**Search over biaxial strain in the (001) plane for a specified volume per atom of SrF2 (fluorite)**

The aim is to establish, by PBE calculations in CP2K, the biaxial strain in the (001) plane at which the volume per atom of SrF2 (fluorite) equals 17.40 Å³ to within 0.02 Å³. Calculations can only be run at the following settings: 0, +0.5, +1 and +1.5 %.

The first run, at 0 %, gives 17.05 Å³. It is known that stretching a crystal usually gives it more volume. As the present value is too low, the next run uses +1 %, which returns 17.28 Å³. Drawing a straight line through the two most recent results puts the target near +1.52 %. At +1.5 %, the closest available setting, the result is 17.40 Å³. The value falls within tolerance, which concludes the search after three runs.

The following table summarises every run, in the sequence in which each was made.

| strain (%) | volume per atom (Å³) |
|---|---|
| 0 | 17.05 |
| 1 | 17.28 |
| 1.5 | 17.40 |